Task: find which of 9 crystals that contain gallium has a bulk modulus of 58.01 GPa, within 2.00 GPa. The bulk modulus is calculated for one candidate at a time with PET-MAD-S 1.6 in UPET 0.3.1. Earlier calculations give the formation energy of each candidate:

\begin{tabular}{lrr}
\hline
candidate & structure & formation energy (eV/atom) \\
\hline
Ga2InSb2As & Cm & -0.27 \\
Al2Ga4AsP5 & Pmm2 & -0.57 \\
Al2GaInSb4 & P1 & -0.24 \\
La2Ga3Ir2Sb3 & Cm & -0.72 \\
Th3Al2GaRh3 & Amm2 & -0.98 \\
GaCuSeS & Pmm2 & -0.64 \\
La2Al3Ga3PdPt3 & P3m1 & -0.97 \\
GaIn3As4 & P-43m & -0.38 \\
Ga4InBi3P2 & R3m & -0.12 \\
\hline
\end{tabular}

In earlier results on crystals that contain gallium, formation energies and bulk moduli mostly move in opposite directions, a higher formation energy going with a lower bulk modulus. The search relies on this.

1. The first candidate is Al2GaInSb4, with a bulk modulus of 47.68 GPa.
2. To raise the result, GaIn3As4 is tried, with a lower formation energy of -0.38 eV/atom. It gives 56.88 GPa.

The search stops here, since this crystal matches 58.01 GPa.